# Finding the biaxial strain in the (001) plane that gives LiAl2Rh (Heusler) the wanted mean nearest-neighbour distance

This entry tracks the search for the biaxial strain in the (001) plane that brings the mean nearest-neighbour distance of LiAl2Rh (Heusler) to 2.6136 Å, within 0.0010 Å, using PBEsol calculations in SIESTA. We only have calculations at -1, 0, +1 and +2 %, so those are the settings to choose from.

Starting at 0 %, we get 2.5983 Å. The value so far is too low. Since stretching a crystal usually moves its atoms apart, the next setting to try is +1 %, which gives 2.6052 Å. A straight line through the last two runs reaches the target at about +2.2 %. The nearest available setting is +2 %, which gives 2.6129 Å. This is close enough to the target of 2.6136 Å, and the search ends after three runs.